## The hunt through films with (001) faces for a given electron affinity

Among 11 films with (001) faces, we look for one whose electron affinity is 2.0 eV, give or take 0.1 eV, using AM05 in SIESTA to calculate one candidate after another. From earlier calculations, the mean nearest-neighbour distance of each candidate is already known:

| candidate | crystal structure | film | mean nearest-neighbour distance (Å) |
|---|---|---|---|
| AgAsO2(001) | C2 | 12.6 Å | 1.925 |
| Zn3AsP5(001) | – | 14 Å, As at the surface | 2.248 |
| Ta2ZnO6(001) | P4_2/mnm | 4.6 Å | 1.847 |
| RbReO4(001) | I4_1/a | 9.7 Å | 1.947 |
| YNbO4(001) | P2/c | 7.9 Å | 1.939 |
| NaBr(001) | rock salt | 11.9 Å | 2.978 |
| ZnP2(001) | – | 14 Å, P at the surface | 2.233 |
| Zn3SbP5(001) | – | 14 Å, Sb at the surface | 2.265 |
| ZrHfO4(001) | P2_1 | 10.5 Å | 2.021 |
| MgS(001) | rock salt | 15.5 Å | 2.570 |
| PbF2(001) | Pnma | 11.7 Å | 2.422 |

Among films with (001) faces, a larger mean nearest-neighbour distance has mostly gone with a smaller electron affinity in earlier results, and the search uses this to pick candidates.

The search starts with Zn3AsP5(001), whose electron affinity turns out to be 3.0 eV. The result is too high. Aiming lower, we pick a candidate with a larger mean nearest-neighbour distance, namely PbF2(001) with 2.422 Å, and obtain 2.0 eV. That is close enough to the target to end the search, after two runs, with this crystal.